A search among crystals that contain molybdenum for a chosen formation energy

Which of 11 crystals that contain molybdenum has a formation energy of -2.076 eV/atom, within 0.090 eV/atom? To find out, I calculated the formation energy of the candidates one at a time with PBEsol in GPAW 26.7.0.

The mean atomic mass is already known for every candidate and is listed below:

| candidate | mean atomic mass (u) |
|---|---|
| Ag2Pt2WMo3 (Pmm2) | 134.70 |
| Rb2HgMoF6 (Fm-3m) | 58.15 |
| NiPd2MoGe2 (P-4m2) | 85.46 |
| W3MoO12 (P4) | 52.47 |
| RuMo (R-3m) | 98.51 |
| NbMo (R-3m) | 94.43 |
| WMoSi4 (Cmme) | 65.36 |
| NbW2MoSi6Ge2 (Pm) | 72.53 |
| W4MoAs4C (P3m1) | 114.30 |
| WMoSi4 (P2) | 65.36 |
| MoTeO6 (P4/mbm) | 39.94 |

Earlier results for crystals that contain molybdenum show that those with a higher mean atomic mass mostly have a higher formation energy. I used this to guide the choice of candidates.

The search began with Ag2Pt2WMo3, which gave 0.113 eV/atom.

As the value was too high, I moved to WMoSi4 (Cmme), whose mean atomic mass of 65.36 u is lower. It gave -0.519 eV/atom.

The result being too high, the next candidate was W3MoO12, which has a lower mean atomic mass (52.47 u). It gave -2.130 eV/atom.

This is the crystal sought. The search took three runs in total.